Which of 9 crystals of space group Cm has a volume per atom of 17.11 Å³, within 0.60 Å³? The volume per atom is determined for one candidate at a time with UPET 0.3.1 using PET-OMat-S. Each candidate's mean atomic mass, known from the outset, is collected in the table that follows.

```
candidate    mean atomic mass (u)
Ge2As2Te3S2                  82.4
Al2CuAg                      56.3
Si2C                         22.7
Li2CuTeS3I                   53.5
ScGa2In3N6                   51.1
In2SbAs                     106.6
Ga5Sb4As                     91.1
TiVO4                        27.1
Nb2AsP                       72.9
```

The choice of candidates was guided by earlier results for crystals of space group Cm, in which a higher mean atomic mass is mostly accompanied by a larger volume per atom.

Calculated first, Al2CuAg has a volume per atom of 15.25 Å³. Since the target is undershot, the next candidate is Nb2AsP, whose mean atomic mass is higher at 72.9 u, and it returns 17.01 Å³. This crystal is therefore the one that was sought, and the search ended there.